## The pressure that gives Ti2NbAlC2 (P3m1) a chosen lattice parameter c

We seek the pressure for which the lattice parameter c of Ti2NbAlC2 (P3m1) equals 18.589 Å within 0.020 Å. The calculations are done with r2SCAN using the unnamed code. Calculations could be carried out at 0, 3, 6, 9 and 12 GPa and at no other settings.

We begin at 0 GPa. The result is 18.699 Å.

The value obtained so far is too high. Since pressure usually shortens the lattice parameters, the search moves to 6 GPa. This run gives 18.478 Å.

By a linear estimate, the target lies at roughly 3.0 GPa. The run is made at 3 GPa, the nearest available setting. It returns 18.584 Å.

The result is within the tolerance. No further runs are needed.